### The formation energy of crystals that contain zirconium and the selection of a candidate

The search covered 13 crystals that contain zirconium, and the aim was a formation energy of −2.3896 eV/atom, within 0.0900 eV/atom. The formation energy was obtained for each candidate in turn with PBEsol in GPAW. Earlier calculations had already given the mean nearest-neighbour distance for every candidate. These values are collected below.

\begin{tabular}{lrr}
\hline
candidate & structure & mean nearest-neighbour distance (Å) \\
\hline
ZrAl2W3C2 & P3m1 & 2.293 \\
ZrAsP & Pmc2\_1 & 2.645 \\
MgZrGaRu & F-43m & 2.783 \\
ZrHfSeO3 & Pmm2 & 2.120 \\
Zr2HfPb3S9 & Cmmm & 2.553 \\
CaZrSnPbO6 & F-43m & 2.200 \\
ZrHfCr2W2 & Imm2 & 2.708 \\
Zr2InN & P6\_3/mmc & 2.461 \\
ZrZnAl2N4 & Pm & 1.926 \\
ZrHfSiGe & P2\_1/m & 2.601 \\
ZrTaGe2 & R-3m & 2.631 \\
ZrNF & half-Heusler & 2.223 \\
ZrTaNbMo3C6 & Pm & 2.172 \\
\hline
\end{tabular}

Among crystals that contain zirconium, a larger mean nearest-neighbour distance had mostly gone with a higher formation energy in earlier results. The choice of candidates followed this trend.

Starting with ZrHfSeO3, the calculation gave −2.7816 eV/atom. The value lay below the target. The next candidate therefore had a larger mean nearest-neighbour distance: ZrNF, with 2.223 Å, which gave −2.4066 eV/atom. This crystal was therefore the one sought, and the search ended after two runs.